### Finding the biaxial strain in the (100) plane that sets the mean nearest-neighbour distance of ScAl2InN4 (Pm)

At which biaxial strain in the (100) plane does the mean nearest-neighbour distance of ScAl2InN4 (Pm) reach 1.9515 Å, within 0.0006 Å? PBEsol calculations in VASP are used to find out. Runs are available only at 0, +0.5, +1 and +1.5 %.

We begin at 0 % and obtain 1.9439 Å. The result so far is too low. Since stretching a crystal usually moves its atoms apart, the next run uses +1 %, which gives 1.9516 Å. The search is complete after two runs, since this value is within the tolerance.